Unnamed-code calculations with r2SCAN guide the search. The target is a density of 6.37 g/cm³ for Ga2O3 (R-3c), within 0.02 g/cm³. We vary the biaxial strain in the (0001) plane. We restrict the search to the settings we can compute, which are -2.4, -1.2, 0, +1.2 and +2.4 %.

The first run, at 0 %, gives 6.46 g/cm³.

Here stretching a crystal usually lowers its density. Our result is too high, so +2.4 % is the sensible next step. It yields 6.26 g/cm³.

We draw a straight line through the last two results. It hits the target near +1.1 %. We run at +1.2 %, the closest setting, and get 6.36 g/cm³.

The result is within the tolerance, so no further run is needed.